Calculations with PET-OMat-S in UPET were run for TaNbAl6 (C2/m) to find the biaxial strain in the (001) plane giving a volume per atom of 16.242 Å³, within 0.040 Å³. Calculations were possible only at -2, -1, 0, +1 and +2 %, so the search was restricted to these settings.

The search began with a run at 0 % and a result of 16.015 Å³. The next setting followed from physics: stretching a crystal usually gives it more volume. As the value was too low, we ran +1 %, which gave 16.232 Å³. This was within the tolerance, and the search ended there.